### Screening crystals of space group P3m1 that contain nitrogen for a target shear modulus

Which of 12 crystals of space group P3m1 that contain nitrogen has a shear modulus of 194.10 GPa, to within 6.00 GPa? To answer this, the shear modulus is calculated candidate by candidate with PET-MAD-S 1.6, using UPET 0.3.1.

Earlier calculations provide the formation energy for every candidate, and these values are collected in the table below.

| candidate | formation energy (eV/atom) |
|---|---|
| TaWMoN3 | -0.633 |
| Al2InPN2 | -0.586 |
| InB3N4 | -0.384 |
| ScAlIn4As2N4 | -0.342 |
| Nb2W2CN3 | -0.678 |
| V2WCN2 | -0.889 |
| GaIn2N3 | -0.229 |
| GaAlN2 | -1.158 |
| HfTi2MoN4 | -1.507 |
| AlGaBN3 | -0.896 |
| HfTiVN3 | -1.703 |
| Ga3In3As2N4 | -0.066 |

The choice of candidate follows a trend seen in earlier results for crystals of space group P3m1 that contain nitrogen: where the formation energy is higher, the shear modulus is mostly lower.

1. The first candidate is V2WCN2, for which the shear modulus comes out as 233.55 GPa.
2. Because the last result is too high, we move to Al2InPN2, whose formation energy of -0.586 eV/atom is higher. The calculation yields 60.78 GPa.
3. The result is below the target, so we continue with Nb2W2CN3, a candidate with a lower formation energy (-0.678 eV/atom), and obtain 195.73 GPa.

That agrees with the target of 194.10 GPa closely enough, so this is the crystal in question, and the search stops.